Results of the effective electron mass search over crystals that contain germanium

To find which of 13 crystals that contain germanium reaches an effective electron mass of 0.215 mₑ (within 0.030 mₑ), I calculated candidates one after the other using PBEsol in VASP 6.6.1. I have listed the band gap for every candidate below, as known from earlier calculations.

| candidate | band gap (eV) |
|---|---|
| ScGeSe2I (I-4m2) | 0.85 |
| Ge2SeS3 (C2) | 1.97 |
| HgGeH2O4 (Pmc2_1) | 0.41 |
| K2Ag2SiGeO6 (C2) | 1.23 |
| SiGeSn4N8 (Pm) | 0.83 |
| TiSi2GeO8 (Pm) | 1.35 |
| GePbSeS (Pmn2_1) | 0.31 |
| Ti5Pt5Si2Ge3 (R3m) | 0.89 |
| Li2GeO3 (Cmc2_1) | 3.67 |
| CaLiGeHO4 (P2_1) | 3.90 |
| Ti4GeSnO12 (C222) | 3.51 |
| GeSnO4 (I4_1/a) | 1.20 |
| Ge3SnSe2S6 (P1) | 1.82 |

Earlier results for crystals that contain germanium show that those with a larger band gap mostly have a larger effective electron mass as well, so I used that to guide the choice.

Starting with Ge2SeS3, I got an effective electron mass of 0.682 mₑ. To bring the value down, I chose Ti5Pt5Si2Ge3, with a smaller band gap of 0.89 eV, and it gave 0.533 mₑ. That is too high, so the next candidate needed a smaller band gap: GePbSeS, with 0.31 eV. It gave 0.139 mₑ. A straight line through the last two results puts the target at a band gap of about 0.42 eV. Of the candidates left, HgGeH2O4 comes nearest (0.41 eV), and it gave 0.229 mₑ. That puts it within the tolerance, so I stopped the search with this crystal.